## Pressure as a means to set the density of Ti2AlC (P6_3/mmc)

At which pressure does the density of Ti2AlC (P6_3/mmc) come to 4.010 g/cm³, within 0.020 g/cm³? This is answered with PBE in the unnamed code. Runs are available only at 0, 3, 6, 9 and 12 GPa.

Starting at 12 GPa, the value is 4.309 g/cm³. The result so far is too high. Since pressure raises the density, the next setting is 6 GPa. It gives 4.163 g/cm³.

By a linear estimate from the last two runs, the target lies at about -0.3 GPa. The next run is at 0 GPa, the closest setting. It gives 3.999 g/cm³. That is within the tolerance, so no further run is needed.